# Adjusting the share of Zn replaced by Cd to reach a target maximum zone-centre vibration frequency in ZnS (zinc blende)

At which share of Zn replaced by Cd does the maximum zone-centre vibration frequency of ZnS (zinc blende) come to 287.0 cm⁻¹, within 2.0 cm⁻¹? This is found out here by a series of calculations with PBEsol, carried out in VASP. The choice of settings is limited, since a run can be set up only at 0, 25, 50, 75 and 100 %.

At 25 %, the first run gives 319.3 cm⁻¹. This value is too high. From a single run it cannot be told in which direction to go, so a second run is made at 75 %. It gives 298.1 cm⁻¹.

The last step went in the right direction but not far enough. The next run is therefore made further on, at 100 %, and gives 285.6 cm⁻¹. The result is close enough to the target, 287.0 cm⁻¹, and no further runs are needed. In total, three runs were made. By interpolation between the runs, a value of exactly 287.0 cm⁻¹ is expected at about 97.2 %.